### Finding a crystal with the right minimum optical phonon frequency among crystals of space group P3m1 that contain sulfur

We have 9 crystals of space group P3m1 that contain sulfur and want the one whose minimum optical phonon frequency is 164.35 cm⁻¹, within 1.00 cm⁻¹. Each candidate gets its own PBEsol calculation in Quantum ESPRESSO 7.5, one after another. The table below gives the mean atomic mass, which we already have for each candidate.

```
candidate  mean atomic mass (u)
Mg3Se2S                    43.8
MgZnCd2S4                  55.3
MgZn3TeS3                  55.5
MgHgS2                     72.3
MgCdHgS3                   72.2
MgCdSeS                    61.9
Zn3HgSeS3                  71.5
LiScS2                     29.0
MgCdS2                     50.2
```

So, going by earlier results for crystals of space group P3m1 that contain sulfur, a higher mean atomic mass mostly means a lower minimum optical phonon frequency, and that is how the candidate is chosen.

The first candidate is MgZn3TeS3, with a minimum optical phonon frequency of 41.50 cm⁻¹. The value is too low. The next choice is therefore LiScS2, which has a lower mean atomic mass of 29.0 u, and its result is 164.65 cm⁻¹. So the search stops here, since this crystal is the one we were after, found after two runs.